## Dependence of the mean nearest-neighbour distance of PdPt3SiGe3 (Pm) on biaxial strain in the (010) plane

The biaxial strain in the (010) plane is varied until the calculated mean nearest-neighbour distance of PdPt3SiGe3 (Pm) comes within 0.0010 Å of 2.5122 Å. All runs use PBE in CP2K. Results may be obtained at -1.6, -0.8, 0, +0.8 and +1.6 %, but not at intermediate or other settings.

Starting at −1.6 %, the calculation gives 2.4898 Å. At this stage the result was too low. It is known that stretching a crystal usually moves its atoms apart. Accordingly, the search moved to −0.8 %, where the calculated value was 2.4956 Å. A straight line through the last two runs reaches the target at about +1.49 %. The nearest available setting, +1.6 %, gives 2.5116 Å. This satisfies the tolerance. In total the search comprised three runs.